To establish the biaxial strain in the (001) plane at which the volume per atom of Si (C2/m) equaled 21.03 Å³ to within 0.03 Å³, a series of PBEsol calculations was run in the unnamed code. Only the settings -0.8, 0, +0.8 and +1.6 % were available for the calculations.

We started at 0 % and obtained 20.81 Å³. The result was too low, so the next setting was taken on the side indicated by the relation that stretching a crystal usually gives it more volume. +0.8 % was then calculated, giving 21.04 Å³. This value fell within the tolerance, so the search was concluded after two runs.